Among 16 crystals that contain calcium, the aim was to find one with a density of 1.9 g/cm³ within 0.2 g/cm³. The density was calculated for one candidate at a time with PBE in the unnamed plane-wave code.

The table below lists the mean atomic mass, known in advance for each candidate.

| candidate | structure | mean atomic mass (u) |
|---|---|---|
| CaO | wurtzite | 28.0 |
| CaTi2N2 | P3m1 | 32.8 |
| Ca2C | antifluorite | 30.7 |
| Ca3Cl2 | P4/mmm | 38.2 |
| Ca3TiN | P6/mmm | 36.4 |
| Ca3AsP | Pm-3m | 45.2 |
| Cs2CaPtC6N6 | Fm-3m | 41.1 |
| CaSe | P-3m1 | 59.5 |
| Ca2Se | P-6m2 | 53.0 |
| Ca3As | Cu3Au type | 48.8 |
| CaYI3 | P6_3/mmc | 101.9 |
| Ca2Zr2N | P6/mmm | 55.3 |
| CaOs | P4/mmm | 115.2 |
| Ca3B | P6_3/mmc | 32.8 |
| CaPb2F6 | Immm | 63.2 |
| Ca4Zn3 | P6/mmm | 50.9 |

The choice was guided by earlier results for crystals that contain calcium, in which a higher mean atomic mass mostly went with a higher density. The first candidate was Ca4Zn3, for which the density came out as 2.8 g/cm³. The value was above the target. A crystal with a lower mean atomic mass, Ca3Cl2 at 38.2 u, was calculated next and yielded 1.8 g/cm³. This crystal met the requirement, and the search ended after two runs.